## Finding a target volume per atom among crystals that contain barium

Which of 14 crystals that contain barium has a volume per atom of 13.206 Å³, within 0.600 Å³? We calculate the volume per atom one candidate at a time with r2SCAN in VASP 6.6.1.

For each candidate, the mean atomic mass is already known:

\begin{tabular}{lrr}
\hline
candidate & structure & mean atomic mass (u) \\
\hline
BaFe2P2O8 & P-1 & 33.8 \\
BaSrO2 & P-6m2 & 64.2 \\
Ba2CdO3 & Pnma & 72.5 \\
Ba3SrS6 & Imm2 & 69.2 \\
BaZn2AsP & P4mm & 74.8 \\
BaBiO3 & cubic perovskite & 78.9 \\
Ba2TaSbO6 & P4/mmm & 67.3 \\
BaHfN2O8 & P-3m1 & 39.3 \\
Ba2MgB2O6 & R-3m & 37.9 \\
Ba2TaGaO6 & Fm-3m & 62.1 \\
BaNaZrBiO6 & P4\_2/mmc & 55.7 \\
BaMgSi & P4/nmm & 63.2 \\
BaMg2AsP & P3m1 & 58.4 \\
BaSi2 & P6/mmm & 64.5 \\
\hline
\end{tabular}

To choose candidates, we use a trend from earlier results: among crystals that contain barium, a higher mean atomic mass mostly comes with a larger volume per atom.

Ba2TaSbO6 comes first. Its volume per atom is 15.083 Å³. The result exceeds the target. Next comes BaMgSi, whose mean atomic mass is lower at 63.2 u, and it yields 28.242 Å³. The rule of thumb fails for BaMgSi: its result moves away from the target. The mean atomic mass is not all that counts, and the search continues. Since the value is too high, we choose BaFe2P2O8, with a lower mean atomic mass of 33.8 u, and obtain 12.263 Å³. A straight line through the last two results places the target at a mean atomic mass of about 35.5 u. Among the remaining candidates, Ba2MgB2O6 comes nearest, with 37.9 u, and gives 12.417 Å³. A linear estimate from the last two results suggests a mean atomic mass of roughly 58.9 u. The closest remaining candidate is BaMg2AsP (58.4 u), which yields 25.994 Å³. Fitting a straight line to the last two results places the target at a mean atomic mass of about 39.1 u. BaHfN2O8, at 39.3 u, is the closest of those left, and its result is 13.343 Å³. With this the target 13.206 Å³ is reached, and this crystal is our answer. The search uses six runs.